The 14 crystals of four elements are searched for a mean nearest-neighbour distance of 2.76 Å, within 0.03 Å, by calculating one candidate at a time with PBEsol in VASP. The mean atomic mass of each candidate is already known:

<table>
<tr><th>candidate</th><th>mean atomic mass (u)</th></tr>
<tr><td>Zn4SnSe2S3 (R3m)</td><td>63.44</td></tr>
<tr><td>TiSi2GeO8 (P3)</td><td>25.39</td></tr>
<tr><td>Al2BSbP2 (P3m1)</td><td>41.41</td></tr>
<tr><td>Cs2InAgCl6 (P4/mmm)</td><td>70.12</td></tr>
<tr><td>CdSiAsP (Cc)</td><td>61.60</td></tr>
<tr><td>NaLiSb2F12 (R-3m)</td><td>31.34</td></tr>
<tr><td>TaNb2CN2 (P-6m2)</td><td>67.80</td></tr>
<tr><td>Al4GaIn7N12 (P3m1)</td><td>47.89</td></tr>
<tr><td>TaNbSi2C4 (P-42m)</td><td>47.26</td></tr>
<tr><td>Cu5Ag4Sn2Sb (Cm)</td><td>92.37</td></tr>
<tr><td>NaInW2O8 (P2)</td><td>52.79</td></tr>
<tr><td>Hf2Ta3V2C7 (R3m)</td><td>77.56</td></tr>
<tr><td>Ba3HfTi2O9 (Cmm2)</td><td>55.35</td></tr>
<tr><td>MnAlCdCu (P4mm)</td><td>64.47</td></tr>
</table>

For crystals of four elements, earlier results link a higher mean atomic mass mostly to a larger mean nearest-neighbour distance. The search uses this to choose candidates. The first candidate is CdSiAsP, with a mean nearest-neighbour distance of 2.35 Å. The result is too low, so Hf2Ta3V2C7 follows, with a higher mean atomic mass of 77.56 u. It yields 2.18 Å. With Hf2Ta3V2C7, the result moves away from the target despite its mean atomic mass. The search proceeds. Since the value is too low, the search moves to a higher mean atomic mass: Cu5Ag4Sn2Sb (92.37 u), giving 2.74 Å. This crystal meets the target 2.76 Å within the tolerance and ends the search after three runs.